### The volume per atom of crystals that contain carbon and a search for a target value

The question here is which of 14 crystals that contain carbon has a volume per atom of 13.8 Å³, within 0.5 Å³. The volume per atom is calculated one candidate at a time with r2SCAN+D3(BJ) in the unnamed plane-wave code. The mean atomic mass of each candidate is already known and is listed in the table below.

\begin{tabular}{lr}
\hline
candidate & mean atomic mass (u) \\
\hline
H4C5 (P2\_1/c) & 7 \\
H25C23NO4 (P-1) & 7 \\
H9C14NO (P2\_1/c) & 8 \\
Te3H8C16 (P2\_12\_12\_1) & 22 \\
H3C4S3N (P2\_1/c) & 15 \\
H8C16O3 (P2\_12\_12\_1) & 9 \\
H3C4N (P-1) & 8 \\
H2C5S2N2 (P2\_1/c) & 14 \\
Te2H16C11 (P-1) & 14 \\
H11C16N3 (P-1) & 8 \\
In2CS (P3m1) & 68 \\
CS2 (Pnma) & 25 \\
HC5SIO (P2\_1/c) & 26 \\
H2C7O6 (P-1) & 12 \\
\hline
\end{tabular}

Previous results for crystals that contain carbon indicate that the volume per atom is mostly larger where the mean atomic mass is higher. This relation guided the search. The first candidate is H8C16O3, and its volume per atom comes out as 9.9 Å³. Since the result is below the target, a crystal with a higher mean atomic mass is chosen next. This is Te3H8C16, whose mean atomic mass is 22 u, and it gives 13.5 Å³. This is within the tolerance of the target, so this crystal is the one that was looked for.